Question: which pressure brings the lattice parameter c of BaCaTi2O6 (Pm) to 5.495 Å, within 0.008 Å? Method: PBEsol in VASP. Calculations can be run at 0, 4, 8 and 12 GPa and at no other settings.

The search starts at 0 GPa. The result there is 5.620 Å. A value that is too high calls for a change of setting. It is known that pressure usually shortens the lattice parameters. This points to 8 GPa. With 8 GPa, the value is 5.497 Å. This is within the tolerance of the target. The search ends.